Matching the volume per atom of Rb4SeS4 (P-43m) to a goal through the share of Rb replaced by K

We want to find the share of Rb replaced by K at which Rb4SeS4 (P-43m) has a volume per atom of 32.38 Å³, give or take 0.20 Å³. To find it, we run PBE calculations in VASP. The available settings are limited to 0, 25, 50, 75 and 100 %.

Our first try is at 25 %, which gives 34.40 Å³. Since the value is too high and one run shows no direction, we add a run at 50 %. It comes out at 33.49 Å³. From a straight line through the previous two runs, the estimate is about 80 %. The next run is at 75 %, as near to it as we can get, giving 32.50 Å³. The result is close enough to the target, so we are done after three runs.